Calculations with PBE, run in Quantum ESPRESSO, were used to find the biaxial strain in the (10-10) plane that brings the density of states near the Fermi level of CoRh (WC type) to 1.048 states/eV per atom, allowing a deviation of 0.002 states/eV per atom. Before these calculations, each structure was relaxed with PBEsol. For this question the available runs cover -2.4, -1.2, 0, +1.2 and +2.4 % only.

At +1.2 %, the starting point, the calculation yields 1.054 states/eV per atom. This is too high, and since a single run does not show which way to go, a second one is made at +2.4 %, giving 1.048 states/eV per atom. With this the result falls inside the tolerance, so no further runs are needed.